For Ta2Co3Mo3 (Amm2), the aim is to find the pressure at which the lattice parameter b comes to 5.1953 Å within 0.0030 Å. Calculations with PET-OMat-S, carried out in UPET 0.3.1, settle the matter. At our disposal are runs at the settings 0, 2.5, 5, 7.5 and 10 GPa and at no others, and it is within this set that the answer has to be found.

Starting at 0 GPa, one obtains 5.2260 Å. It is known that pressure usually shortens the lattice parameters. With the current value too high, this fixes the side on which the search must continue, and the run with 5 GPa returned 5.1935 Å. With this value inside the tolerance, the search comes to an end.